Screening films with (111) faces for a given ionisation energy

Using GPAW 26.7.0 with HSE06@PBE, we calculate the ionisation energy of 12 films with (111) faces one at a time, until one reaches 5.1 eV within 0.2 eV. We take the crystal structures as relaxed earlier with PBE. Before starting, it helps to recall the band gap of the candidates, known from earlier calculations:

| candidate | crystal structure | film | band gap (eV) |
|---|---|---|---|
| BaF2(111) | fluorite | 10.8 Å | 8.04 |
| PbF2(111) | fluorite | 6.9 Å | 5.81 |
| Si4H(111) | – | 13 Å, H-capped, H at the surface | 1.62 |
| Ca2BrF3(111) | – | 13 Å, Br at the surface | 5.41 |
| Si4Cl(111) | – | 13 Å, H-capped, Cl at the surface | 1.53 |
| Tl2SnCl6(111) | Fm-3m | 17.8 Å | 3.77 |
| C(111) | diamond | 18.6 Å, H-capped | 3.26 |
| Cd3Br2F4(111) | – | 10 Å, Br at the surface | 3.12 |
| K2PtBr6(111) | Fm-3m | 12.2 Å | 2.37 |
| RbKS(111) | – | 9 Å, K at the surface | 2.76 |
| Li2O(111) | antifluorite | 8.0 Å | 4.30 |
| Ca2ClF3(111) | – | 13 Å, Cl at the surface | 6.82 |

Among films with (111) faces, a larger band gap has mostly gone together with a higher ionisation energy in earlier results. This helps us decide which candidate to try next.

We begin with Ca2BrF3(111), which gives 8.3 eV. We are above the target, and a crystal with a smaller band gap comes next: Si4H(111), at 1.62 eV. Its result is 5.1 eV. That matches the target of 5.1 eV, so this is the crystal we wanted, and the search is complete after two runs.